**Finding the pressure that gives CsHf2InO6 (P4/mmm) a target band gap**

This section searches for the pressure at which CsHf2InO6 (P4/mmm) has a band gap of 0.209 eV, within 0.010 eV. The runs use PBE in ABINIT. Results are available for 0, 3, 6 and 9 GPa, and nowhere in between.

At 0 GPa, the starting run gives 0.182 eV. With the first run at an extreme setting and a result below the target, there is no room to go further out. The search continues with 3 GPa and obtains 0.230 eV. Neither 0 GPa nor 3 GPa gives a result within the tolerance, even though these neighbouring settings enclose the target of 0.209 eV. The better of the two is 3 GPa, at 0.230 eV. A linear estimate between them puts the target at about 1.7 GPa.